Task for InAg (WC type): tune the biaxial strain in the (0001) plane until the volume per atom hits 20.674 Å³, within 0.050 Å³. All runs use PBEsol in GPAW. We can run the calculations only at 0, +1.5, +3 and +4.5 %.

At 0 % the calculation returns 19.747 Å³.

So far the value is too low, and stretching a crystal usually gives it more volume. This points to +3 % as the next setting. It gives 20.418 Å³.

From the last two runs a straight line gives roughly +4.1 %. We take +4.5 % as the nearest setting. Result: 20.665 Å³.

The result falls within the tolerance, and the search ends.

Here are the runs from this entry, in the order they ran.

| strain (%) | volume per atom (Å³) |
|---|---|
| 0 | 19.747 |
| 3 | 20.418 |
| 4.5 | 20.665 |